## Searching films with (11-20) faces for a target ionisation energy

Among 10 films with (11-20) faces, we seek one with an ionisation energy of 4.645 eV, allowing a deviation of 0.050 eV. Each candidate is calculated separately with HSE06, using VASP. The geometries come from an earlier relaxation with PBEsol and were kept as they were for the present calculations.

The table below shows the band gap of every candidate, as known from earlier calculations.

| candidate | crystal structure | film | band gap (eV) |
|---|---|---|---|
| CdPb3S4(11-20) | R-3m | 4.1 Å | 2.79 |
| Al2TeC(11-20) | R3m | 7.2 Å | 1.49 |
| AlGa2As3(11-20) | P3m1 | 10.1 Å | 1.36 |
| Pb2SeS(11-20) | R-3m | 10.6 Å | 0.47 |
| CdTe(11-20) | wurtzite | 4.6 Å | 3.06 |
| Ge3TeSeS(11-20) | P3m1 | 7.9 Å | 1.11 |
| SiSnC2(11-20) | R3m | 10.0 Å | 1.12 |
| Ge4SnTe2S3(11-20) | R3m | 4.0 Å | 1.64 |
| YAlN2(11-20) | R-3m | 8.0 Å | 1.90 |
| GaAlN2(11-20) | P3m1 | 9.4 Å | 3.61 |

Earlier results for films with (11-20) faces show that those with a larger band gap mostly have a higher ionisation energy, and this guided the choice of candidates. The search starts with CdPb3S4(11-20), whose ionisation energy comes out at 5.531 eV. To bring the value down, the search turns to Ge4SnTe2S3(11-20), which has a smaller band gap of 1.64 eV. Its result is 5.300 eV. That result is too high, so the next candidate is a crystal with a smaller band gap: Ge3TeSeS(11-20), whose band gap is 1.11 eV. It gives 4.994 eV. A straight line through the last two results puts the target at a band gap of about 0.51 eV. Of the candidates left, Pb2SeS(11-20) comes closest, with 0.47 eV, and gives 4.677 eV. This crystal is therefore the one the search was looking for, found after four runs.